## Which thickness of a hydrogen-capped film with (110) faces gives SiC (zinc blende) the wanted minimum direct gap

Using PBE+D3 in VASP 6.6.1, I searched for the thickness of a hydrogen-capped film with (110) faces at which SiC (zinc blende) has a minimum direct gap of 1.91 eV, to within 0.03 eV. I used structures relaxed with PBE as input for these calculations. The available runs cover 6.2, 7.7, 9.3 and 10.8 Å and nothing in between.

My first calculation is at 9.3 Å. It gives 2.03 eV.

The value is too high. With a single run I cannot tell the direction, so I make a second run at 10.8 Å, which gives 1.91 eV.

That is within the tolerance, so I ended the search here after two runs.